# The pressure at which KScSn2O6 (Amm2) reaches a set lattice parameter c

The lattice parameter c of KScSn2O6 (Amm2) depends on the pressure. The aim is a value of 5.8414 Å, within 0.0200 Å. The runs use PET-OMat-S+D3(BJ) in UPET. Calculations are available only at 0, 4, 8 and 16 GPa.

A first calculation at 8 GPa yields 5.7488 Å. A result that is too low calls for a change of setting. The change is chosen because pressure usually shortens the lattice parameters. 0 GPa is taken next. It yields 5.8911 Å. A linear estimate gives about 2.8 GPa. The run is made at 4 GPa, as close as the settings allow. The result is 5.8136 Å. Between 0 GPa and 4 GPa there is no further setting. Their results enclose the target of 5.8414 Å. Neither lies within the tolerance. 4 GPa is closest, with 5.8136 Å. The target would be reached at about 2.6 GPa on a straight line.